For Ag2SnPbO4 (P-6m2), we search for the pressure that gives a mean nearest-neighbour distance of 2.1346 Å within 0.0030 Å, using PBEsol in SIESTA. The data set contains runs at 0, 3, 6, 9 and 12 GPa only.

Starting at 3 GPa, the calculation gives 2.1660 Å. So far the result is too high. Because pressure usually brings the atoms closer together, the next run uses 9 GPa and obtains 2.1366 Å. The target, 2.1346 Å, is reached within the tolerance, and the search stops.